From a set of 11 crystals of space group P-3m1, a crystal with a minimum direct gap of 2.31 eV (tolerance 0.10 eV) is sought. The calculations are carried out with LAK in VASP, for one candidate at a time. Relaxation of the crystal structures had been carried out beforehand with PBEsol. Each candidate is listed below with its previously known mean atomic mass.

| candidate | mean atomic mass (u) |
|---|---|
| La2SO2 | 68.4 |
| SrZn2N2 | 49.3 |
| Cs3As2Cl9 | 62.0 |
| Rb4TiPtBr12 | 85.8 |
| Si2Ge | 42.9 |
| SrCd2As2 | 92.5 |
| AlGa2InO6 | 37.7 |
| ZnPb2SeS2 | 103.8 |
| Pb3Se2S | 135.3 |
| ScAl2InO6 | 31.0 |
| CaCd2Sb2 | 101.7 |

In earlier results for crystals of space group P-3m1, those with a higher mean atomic mass have, for the most part, a smaller minimum direct gap. The selection of candidates takes this into account.

Calculated first, Si2Ge gives a minimum direct gap of 1.91 eV.

Too low. The search turns to ScAl2InO6, whose mean atomic mass of 31.0 u is lower, and finds 4.08 eV.

A linear estimate from the two most recent results places the target near a mean atomic mass of 40.7 u. The closest remaining candidate is AlGa2InO6 (37.7 u), which yields 3.21 eV.

The search ends here without a match. Judging by the results obtained so far and by the rule that guided the search, the crystal sought should have a mean atomic mass between 37.7 u and 42.9 u, yet none of the candidates not yet computed falls within that interval. The closest value found was that of Si2Ge, at 1.91 eV.